At which pressure does the minimum direct gap of ZrTi2GeO8 (Cm) reach 2.81 eV, within 0.01 eV? Calculations with LDA in GPAW 26.7.0 with local orbitals answer this. Relaxation of the structures was done earlier with r2SCAN. The calculations are limited to 0, 2.5, 5 and 10 GPa.

Starting at 10 GPa, we obtain 2.85 eV. With the first run at an extreme setting and its value too high, the search can only continue to one side. 5 GPa gives 2.81 eV. This lies close enough to the target of 2.81 eV, and the search is complete after two runs.